# Maximum gap near the Fermi level across boron-doped crystals: locating a match

One candidate at a time, PBEsol calculations in VASP give the maximum gap near the Fermi level of 11 boron-doped crystals until one reaches 2.7 eV, within 0.2 eV. Earlier calculations give the distance to the site's neighbours of each candidate:

| candidate | crystal structure | defect | mean distance to neighbours (Å) |
|---|---|---|---|
| SiCO4 | P2_1 | B-doped, cell of 24 atoms | 1.4742 |
| ZrSiO4 | F-43m | B-doped, cell of 24 atoms | 1.4621 |
| GeO2 | P3_121 | B-doped, cell of 27 atoms | 1.4740 |
| Sr2SiCN4 | C2/m | B-doped, cell of 32 atoms | 1.3425 |
| Hf2Si3C5 | P3m1 | B-doped, cell of 30 atoms | 2.0402 |
| TiSiO4 | P321 | B-doped, cell of 36 atoms | 1.4558 |
| SiC | wurtzite | B-doped, −0.75% biaxial strain in the (0001) plane, cell of 36 atoms | 1.9293 |
| SiGe | I-4m2 | B-doped, cell of 30 atoms | 2.0905 |
| Mg2SiGeN4 | P2_1 | B-doped, cell of 32 atoms | 1.6083 |
| CaMgC2O6 | R-3 | B-doped, cell of 40 atoms | 1.3649 |
| Si5GeN8 | I-4 | B-doped, cell of 28 atoms | 1.6003 |

Earlier results for boron-doped crystals show that a larger distance to the site's neighbours mostly goes with a smaller maximum gap near the Fermi level. This guides the choice. Starting with B-doped Hf2Si3C5 gives 0.8 eV. The last result is below the target, so the search moves to a smaller distance to the site's neighbours. B-doped Mg2SiGeN4, with 1.6083 Å, gives 3.1 eV. The last result is above the target, so the search moves to a larger distance to the site's neighbours. B-doped SiC, with 1.9293 Å, gives 1.6 eV. The search ends without a match. Judging by the results so far and the rule behind the search, the wanted crystal should have a distance to the site's neighbours between 1.6083 Å and 1.9293 Å. None of the untried candidates falls in that range. The closest result was that of B-doped Mg2SiGeN4, at 3.1 eV.